### Tuning the band gap of Ga3InO6 (R3) by biaxial strain in the (0001) plane

Calculations with GLLB-SC, done in GPAW, are used to find the biaxial strain in the (0001) plane at which the band gap of Ga3InO6 (R3) comes to 4.113 eV, within a tolerance of 0.030 eV. Before these calculations, all structures were relaxed with LDA. For reference, the available settings are 0, +1, +2 and +3 %, and no others.

A first run is made at 0 %. The result is 4.508 eV.

A value above the target at the outermost setting leaves settings on one side only. The next, +1 %, yields 4.338 eV.

A linear estimate from the last two runs puts the target near +2.3 %. The closest setting that can be used is +2 %, and it gives 4.133 eV.

With this, the target of 4.113 eV is reached within the tolerance, and no further runs are needed.